### Pressure needed for YCd4SbO4 (P4/mmm) to reach a target minimum direct gap

At which pressure does the minimum direct gap of YCd4SbO4 (P4/mmm) come to 1.05 eV, within 0.02 eV? HSE06 calculations in the unnamed plane-wave code were used to find out. The geometries used were taken from prior relaxations with PBE. The available runs covered 0, 2.5, 5 and 7.5 GPa, and nothing in between or beyond.

Run one was done at 0 GPa and gave 0.58 eV. The initial setting was at one end of the range, and the result was too low. All remaining candidates lay on one side of it. The next run used 2.5 GPa and gave 0.76 eV. By linear estimate from the two latest runs, the target lay near 6.5 GPa. The next run used 7.5 GPa and gave 1.06 eV. This was within the tolerance, and the search ended after three runs.